This search concerns GaAlN2 (P4/mmm) and its mean nearest-neighbour distance. The target is 2.025 Å, with a tolerance of 0.003 Å. The setting to vary is the strain along [001] under uniaxial stress, and the runs use LDA in GPAW 26.7.0. The available settings are limited to -3, -2, -1 and 0 %.

At 0 %, the first run gives 2.063 Å. The last value was too high. It is known that stretching a crystal usually moves its atoms apart. We therefore try −2 %. With this setting the result is 2.024 Å. The result falls inside the tolerance. The search is complete.